### Screening crystals that contain hafnium for a set value of band gap

Candidates from a set of 12 crystals that contain hafnium are calculated in turn, with LDA in FLEUR MaX-R8.1, until one has a band gap within 0.030 eV of 2.145 eV. Relaxation of the structures was done separately, with PBE+D3(BJ), before the present calculations.

The candidates and their known mean atomic masses are listed here.

| candidate | structure | mean atomic mass (u) |
|---|---|---|
| HfSe2 | CdI2 type | 112 |
| Hf3PtS8 | P2/m | 82 |
| HfSnO4 | P-3m1 | 60 |
| HfS3 | P2_1/m | 69 |
| Hf2SnSe6 | P-3m1 | 106 |
| ZrHfSn2Se2S6 | P3m1 | 71 |
| HfSbCl | P3m1 | 112 |
| HfTiTe2Se2 | P2/m | 107 |
| ZrHfTe3Se | P3m1 | 122 |
| HfSn4S10 | P-3m1 | 65 |
| ZrHfS4 | P-3m1 | 66 |
| HfVSe4 | P-3m1 | 91 |

Earlier results for crystals that contain hafnium show that those with a higher mean atomic mass mostly have a smaller band gap. This guides the choice.

The first candidate is ZrHfTe3Se. Its band gap comes out as 0.000 eV. This is too low, so a crystal with a lower mean atomic mass is next: HfSnO4, with 60 u. It gives 2.159 eV. This crystal is the one sought, and the search ends.